The search covers 9 crystals of the Cu3Au type. The goal is an elastic constant C11 of 74.63 GPa, within 10.00 GPa. One by one, candidates get an r2SCAN calculation in GPAW.

Earlier calculations give the mean nearest-neighbour distance of each candidate. The table lists them.

```
candidate  mean nearest-neighbour distance (Å)
YTl3                                     3.337
Ni3Ru                                    2.519
YIn3                                     3.256
NbZn3                                    2.760
YAl3                                     3.001
Ru3W                                     2.715
MnAg3                                    2.896
YGa3                                     2.998
Mg3Sb                                    3.164
```

Earlier results for crystals of the Cu3Au type show a pattern. Those with a larger mean nearest-neighbour distance mostly have a lower elastic constant C11. This guides the choice of the next candidate. For Ni3Ru, the first candidate, the elastic constant C11 is 338.92 GPa. That is too high. So the next crystal should have a larger mean nearest-neighbour distance. We pick YAl3, with 3.001 Å. It gives 170.98 GPa. A linear estimate points to a mean nearest-neighbour distance near 3.278 Å. The nearest remaining candidate is YIn3, with 3.256 Å. Its result is 99.94 GPa. The result is above the target. We turn to a crystal with a larger mean nearest-neighbour distance: YTl3, at 3.337 Å. Its result is 75.14 GPa. This is the crystal the search was looking for.